Setting the volume per atom of NiIrGe2 (Pmn2_1) through the biaxial strain in the (001) plane

Which biaxial strain in the (001) plane brings the volume per atom of NiIrGe2 (Pmn2_1) to 15.272 Å³ within 0.020 Å³? PBE runs in VASP decide it. The settings are limited to 0, +1, +2 and +3 %.

Start at 0 %, giving 15.022 Å³. The value is too low. Since stretching a crystal usually gives it more volume, the next setting is +1 %, which gives 15.151 Å³.

By a linear estimate the target lies at about +1.9 %. Next run at +2 %, the nearest setting: 15.275 Å³. The target of 15.272 Å³ is met within tolerance, so the search stops here.